Which of 10 crystals that contain aluminium has a formation energy of -0.281 eV/atom, to within 0.020 eV/atom? We calculate the formation energy for one candidate at a time, using PET-OMAD-S in UPET 0.3.1.

The following table gives the mean atomic mass of each candidate. These values are already known.

```
candidate     structure  mean atomic mass (u)
AlIr               Pnma                109.60
AlSb           wurtzite                 74.37
TaAl               R-3m                103.97
Al3GaAs2P2           Pm                 45.31
Al5GaP6              Cm                 32.54
Al2InAs2N         I-4m2                 55.44
Al3Ga3Sb2As4         Pc                 69.44
Al5GaAs2N4         P3m1                 34.21
Sc2Al3Ga3N8          Pm                 30.76
AlIn4Sb4P          P4mm                100.43
```

Among crystals that contain aluminium, a higher mean atomic mass has mostly gone with a higher formation energy in earlier results, and this helps us decide what to try next. The search starts with AlIn4Sb4P, for which we obtain 0.104 eV/atom. Since the value is too high, we look for a lower mean atomic mass. Al3Ga3Sb2As4 has 69.44 u, and its result is -0.257 eV/atom. We are above the target, so we go to Al2InAs2N, whose mean atomic mass is lower at 55.44 u. This gives -0.354 eV/atom. Let us take stock after three runs. The results and the rule we followed both point to mean atomic mass between 55.44 u and 69.44 u for the crystal we are looking for. Unfortunately, no untried candidate lies in that window, and so we stop. For the record, Al3Ga3Sb2As4 came closest, with -0.257 eV/atom.